**Volume per atom of Ge2SiN4 (I-42d) as a function of biaxial strain in the (001) plane**

The aim is to find the biaxial strain in the (001) plane at which the volume per atom of Ge2SiN4 (I-42d) reaches 10.84 Å³, within 0.01 Å³. This is determined by calculations with WC in SIESTA 5.4.2. Runs can be carried out at -1.5, -1, -0.5 and 0 % only.

An initial calculation at 0 % yields 10.89 Å³. With the value too high, the relation that stretching a crystal usually gives it more volume determines the side on which to continue. The run at -0.5 % returns 10.84 Å³. This is sufficiently close to 10.84 Å³, and the search concludes at this point.